Searching films that contain iodine for a target electron affinity

The question is which of 8 films that contain iodine reaches an electron affinity of 2.13 eV, with a tolerance of 0.06 eV. HSEsol calculations in VASP 6.6.1 test one candidate at a time. The calculations start from structures already relaxed with PBE.

The table lists the band gap for each candidate, taken from earlier calculations.

```
candidate     crystal structure                     film  band gap (eV)
BiSeI(010)                 Pnma                    6.3 Å          2.098
KI(110)               CsCl type                   12.3 Å          3.943
CsI(110)                      –  11 Å, Cs at the surface          4.384
CsKI2(110)                    –   11 Å, K at the surface          4.230
Y3C2I(11-20)              P-3m1                    7.5 Å          1.048
CsTlI2(110)                   –  11 Å, Tl at the surface          3.570
CsRbI2(110)                   –  11 Å, Rb at the surface          4.274
CsPbI3(010)                Pnma                    7.3 Å          3.464
```

Earlier results for films that contain iodine link band gap and electron affinity: where the band gap is larger, the electron affinity is mostly smaller. This rule guides the search.

The first candidate is CsRbI2(110), and its electron affinity comes out as 1.78 eV. That lies below the target. Choosing a smaller band gap leads to KI(110), at 3.943 eV, which gives 1.82 eV. The last two results, joined by a straight line, suggest a band gap of about 1.378 eV. Among the remaining crystals, Y3C2I(11-20) at 1.048 eV is closest. It gives 2.12 eV. This crystal meets the target within the tolerance, which ends the search.